At which pressure does Ga2TeS (P4/mmm) reach a density of 5.723 g/cm³, within 0.020 g/cm³? Runs with r2SCAN in VASP answer this. Only 0, 1, 2, 3 and 4 GPa are open for calculation.

The first calculation, at 1 GPa, returns 5.799 g/cm³. As pressure raises the density, a value that is too high calls for a step toward 0 GPa. That run gives 5.711 g/cm³. The target is met within tolerance after two runs. No further runs.